This section identifies a crystal among 10 crystals of space group P-43m that contain tin whose longitudinal speed of sound equals 4.43 km/s within 0.10 km/s. Each candidate is calculated in turn with PET-OMAD-S in UPET.

We list the mean nearest-neighbour distance of all candidates, taken from earlier calculations, in the table below.

```
candidate    mean nearest-neighbour distance (Å)
Ge7Sn                                      2.492
In7Au4Sn                                   2.835
Si5Sn3                                     2.465
LuSc3Au4Sn4                                2.784
Mg4SnN4                                    2.090
SnC7                                       1.704
SiSn3C4                                    2.017
Ge5Sn3                                     2.551
Mg4Cu4SnSb3                                2.659
Si3Ge4Sn                                   2.440
```

The choice of candidates follows a trend seen in earlier results for crystals of space group P-43m that contain tin. In these, a larger mean nearest-neighbour distance usually comes with a lower longitudinal speed of sound.

We start with In7Au4Sn and obtain a longitudinal speed of sound of 2.92 km/s. To bring the value up, we move to Ge7Sn, which has a smaller mean nearest-neighbour distance (2.492 Å). Its result is 4.40 km/s. This crystal is therefore the one we look for, and the search ends.